Goal: find the pressure at which the band gap of TiHgBi2O6 (P4mm) reaches 2.222 eV, within 0.006 eV. Calculations with r2SCAN in VASP answer this. Structures were relaxed beforehand with PBE+D3(BJ). Calculations are available at 0, 2, 4 and 6 GPa and at no other settings.

At 0 GPa the result is 2.169 eV.

Result too low at the extreme setting used first. Only one side is left to try, starting with 2 GPa: 2.204 eV.

The last change moved toward the target without reaching it, so 4 GPa is next and gives 2.232 eV.

The target of 2.222 eV is bracketed by 2 GPa and 4 GPa, adjacent settings whose results both fall outside the tolerance. The nearer one is 4 GPa (2.232 eV). By straight-line interpolation the target would be reached at about 3.3 GPa.